Which of these 12 crystals of space group P-6m2 that contain sulfur has a formation energy of -1.678 eV/atom, within 0.060 eV/atom? The formation energy is calculated with MACE-MPA-0 in MACE, one candidate at a time. Here are the candidates together with their mean nearest-neighbour distance, as found in earlier calculations.

```
candidate  mean nearest-neighbour distance (Å)
BaSrGe2S6                               2.6176
La2HfS2N2                               2.4921
Cd2SeS                                  2.8024
CoCuS2                                  2.1768
Al4AsPS3                                2.4500
Ni2SeS                                  2.4274
BaSrZr2S6                               2.7431
CoPtSeS                                 2.4853
MgCuS2                                  2.3612
Co2SeS                                  2.3917
ZrMoCS                                  2.3036
Lu2Se2S                                 2.7330
```

Among crystals of space group P-6m2 that contain sulfur, a larger mean nearest-neighbour distance has mostly gone with a lower formation energy in earlier results. That is a useful guide for picking the next candidate.

A first calculation for ZrMoCS yields a formation energy of -0.791 eV/atom.

That is above the target. Next comes BaSrGe2S6, with a larger mean nearest-neighbour distance of 2.6176 Å, and it gives -0.893 eV/atom.

To bring the value down, a crystal with a larger mean nearest-neighbour distance is needed. BaSrZr2S6, with a mean nearest-neighbour distance of 2.7431 Å, gives -1.690 eV/atom.

This crystal is within the tolerance, and the search is complete.